**Locating a desired value of density among crystals of two elements**

The question is which of 16 crystals of two elements has a density of 14.191 g/cm³, within 0.500 g/cm³. The density is calculated with r2SCAN+rVV10 in VASP, one candidate at a time.

The candidates are listed below together with their known mean atomic masses.

```
candidate           mean atomic mass (u)
TiGe (zinc blende)                    60
Si3N4 (P6_3/m)                        20
NiSi2 (fluorite)                      38
BaO2 (I4/mmm)                         56
TiC (rock salt)                       30
Fe3Pt (Cu3Au type)                    91
PbO (wurtzite)                       112
RuW (P4/mmm)                         142
PdBi2 (I4/mmm)                       175
PdPt2 (I4/mmm)                       166
Ru3W (Cu3Au type)                    122
Si11Sn (C2)                           36
LaZn (CsCl type)                     102
CaF2 (fluorite)                       26
Sn3C (P3m1)                           92
Bi2Se3 (Pnma)                        131
```

In earlier results for crystals of two elements, the mean atomic mass and the density mostly rise together, and this relation guided which candidate came next. For CaF2, the first crystal calculated, the density is 3.239 g/cm³. The value being too low, the search turns to RuW, which has a higher mean atomic mass (142 u). Its calculated value is 16.080 g/cm³. From the last two results, a linear estimate points to a mean atomic mass of about 125 u. Among the crystals not yet calculated, Ru3W lies nearest, at 122 u, and gives 14.379 g/cm³. This crystal is therefore the one that was sought, and the search ended there.